# Biaxial strain in the (001) plane and the density of WO3 (P4/ncc)

At which biaxial strain in the (001) plane does the density of WO3 (P4/ncc) reach 6.85 g/cm³, within 0.02 g/cm³? Calculations with r2SCAN in the unnamed plane-wave code answer this. The available settings are 0, +1.2, +2.4 and +3.6 %. No others can be used.

A first run at 0 % gives 7.11 g/cm³. A value that is too high calls for a change of setting. Since stretching a crystal usually lowers its density, the change went toward +2.4 %. This gave 6.84 g/cm³. This is close enough to the target of 6.85 g/cm³. The search stops here. An interpolation between the runs gives about +2.31 % for exactly 6.85 g/cm³.